Selecting from films that contain silicon a crystal of given work function

There are 15 films that contain silicon to choose from, and the aim is a work function of 3.629 eV, within 0.050 eV. Each candidate's work function is computed separately at the PBE level in the unnamed plane-wave code. From earlier work, the mean nearest-neighbour distance is available for each of the candidates, and is collected in the following table.

```
candidate             crystal structure                     film  mean nearest-neighbour distance (Å)
Mn2SiGe(001)                       P2_1                    9.2 Å                                 2.35
Zr3RuW2Si2C(010)                      –   12 Å, C at the surface                                 2.41
ZrHfSi2(100)                     P2_1/m                   15.9 Å                                 2.61
NiRuSiSn(100)                    Pmn2_1                    3.7 Å                                 2.37
Si3GeSn2C4(11-20)                  P3m1                    5.2 Å                                 1.96
HfTiSi2(110)                     P2_1/m                   12.0 Å                                 2.51
ZrTiSi2Ge2(110)                    F222                    4.4 Å                                 2.57
CoNi2PtSi6Ge2(11-20)                  –   8 Å, Pt at the surface                                 2.36
Zr2HfTiSi4(100)                       –   8 Å, Hf at the surface                                 2.53
Y2AlSi2(100)                       Immm                   12.2 Å                                 2.68
VCoSi(110)                 half-Heusler                    5.7 Å                                 2.28
Zr3RuW2Si3(010)                       –  12 Å, Si at the surface                                 2.60
GdScSi2(010)                       Amm2                    6.3 Å                                 2.63
Ni6MoSi6(10-11)                  P6/mmm                   11.0 Å                                 2.34
TaCo3Ir3Si3Ge2(100)                   –  14 Å, Ta at the surface                                 2.39
```

Which candidate to try is decided with reference to films that contain silicon, for which earlier work shows that a larger mean nearest-neighbour distance is mostly accompanied by a smaller work function.

For CoNi2PtSi6Ge2(11-20), the first crystal calculated, the work function is 4.673 eV.

The next candidate, Y2AlSi2(100), has a larger mean nearest-neighbour distance, namely 2.68 Å, since the last result was too high. Its value is 3.575 eV.

On a linear estimate from the last two results, the target corresponds to a mean nearest-neighbour distance of roughly 2.66 Å. The closest remaining candidate is GdScSi2(010), at 2.63 Å, which yields 3.616 eV.

This is the crystal that was looked for, and no further candidates need be examined.